## Search among aluminium-doped crystals that contain oxygen for a chosen change in volume per atom

The question here is which of 13 aluminium-doped crystals that contain oxygen has a change in volume per atom of −1.28 %, within 0.20 %. The change in volume per atom was calculated with r2SCAN in the unnamed code, for one candidate at a time. The table below gives the distance to the site's neighbours for each candidate, as obtained in earlier calculations.

```json
[
  {"candidate": "Li2GeO3", "crystal structure": "Cmc2_1", "defect": "Al-doped, cell of 36 atoms", "mean distance to neighbours (Å)": 1.76},
  {"candidate": "NbGaO4", "crystal structure": "C2/m", "defect": "Al-doped, cell of 36 atoms", "mean distance to neighbours (Å)": 1.92},
  {"candidate": "Y2ZnNiO6", "crystal structure": "R-3", "defect": "Al-doped, cell of 40 atoms", "mean distance to neighbours (Å)": 1.91},
  {"candidate": "MnNi3O4", "crystal structure": "P2/m", "defect": "Al-doped, cell of 32 atoms", "mean distance to neighbours (Å)": 1.94},
  {"candidate": "InAgO2", "crystal structure": "R-3m", "defect": "Al-doped, cell of 28 atoms", "mean distance to neighbours (Å)": 1.95},
  {"candidate": "Si3GeO8", "crystal structure": "P2/m", "defect": "Al-doped, cell of 48 atoms", "mean distance to neighbours (Å)": 1.87},
  {"candidate": "MgZn2O3", "crystal structure": "I-4m2", "defect": "Al-doped, −2.4% biaxial strain in the (001) plane, cell of 30 atoms", "mean distance to neighbours (Å)": 1.78},
  {"candidate": "PbO2", "crystal structure": "Pbcn", "defect": "Al-doped, cell of 24 atoms", "mean distance to neighbours (Å)": 1.94},
  {"candidate": "TiIrO4", "crystal structure": "Cmmm", "defect": "Al-doped, cell of 24 atoms", "mean distance to neighbours (Å)": 1.91},
  {"candidate": "MgCdSn2O6", "crystal structure": "R3", "defect": "Al-doped, cell of 40 atoms", "mean distance to neighbours (Å)": 1.95},
  {"candidate": "Ta2NiO6", "crystal structure": "P4_2/mnm", "defect": "Al-doped, cell of 36 atoms", "mean distance to neighbours (Å)": 1.96},
  {"candidate": "BaNiO2", "crystal structure": "Cmcm", "defect": "Al-doped, cell of 32 atoms", "mean distance to neighbours (Å)": 1.85},
  {"candidate": "Y2O3", "crystal structure": "P-3m1", "defect": "Al-doped, cell of 45 atoms", "mean distance to neighbours (Å)": 2.38}
]
```

The choice is guided by earlier results for aluminium-doped crystals that contain oxygen: those with a larger distance to the site's neighbours mostly have a smaller change in volume per atom. The first candidate is Al-doped InAgO2, whose change in volume per atom comes out as −4.03 %. This is below the target, so we turned to Al-doped Li2GeO3, whose distance to the site's neighbours of 1.76 Å is smaller. Its result is −0.20 %. A linear estimate from the last two results places the target near a distance to the site's neighbours of 1.81 Å. The closest remaining candidate is Al-doped MgZn2O3, at 1.78 Å, which gives −0.05 %. With Al-doped MgZn2O3, the result went the wrong way, which means the distance to the site's neighbours is not all that counts. We nevertheless continue the search. Since the result is too high, we moved to a larger distance to the site's neighbours and calculated Al-doped Y2ZnNiO6 (1.91 Å), obtaining −1.00 %. This is above the target, so we turned to Al-doped MnNi3O4, whose distance to the site's neighbours of 1.94 Å is larger. Its result is −1.14 %. This crystal is the one we were looking for, and the search ends here.